# A target density among crystals of space group C2/c

Target: a density of 3.940 g/cm³, within 0.200 g/cm³, among 10 crystals of space group C2/c. Candidates are computed in turn with PBEsol in VASP. Below, the mean atomic mass of each candidate, known in advance.

```
candidate    mean atomic mass (u)
La                          138.9
BaC2                         53.8
Ga                           69.7
F                            19.0
Rb                           85.5
B                            10.8
Ba4ZrHf3O12                  68.4
Al                           27.0
Tl                          204.4
H2CBr2                       34.8
```

Among crystals of space group C2/c, those whose mean atomic mass is higher have mostly shown a higher density in earlier results. The search uses this as a guide. The first candidate, Ga, gives 6.446 g/cm³. To come down, the next choice is Al, whose mean atomic mass of 27.0 u is lower. It gives 2.585 g/cm³. A straight line through the last two results puts the target at a mean atomic mass of about 42.0 u. Of those left, H2CBr2 comes nearest (34.8 u) and gives 3.082 g/cm³. Since the result falls short of the target, the next candidate is chosen with a higher mean atomic mass. This is BaC2, with a mean atomic mass of 53.8 u, and its calculation yields 3.914 g/cm³. This crystal fits the target, so the search stops here.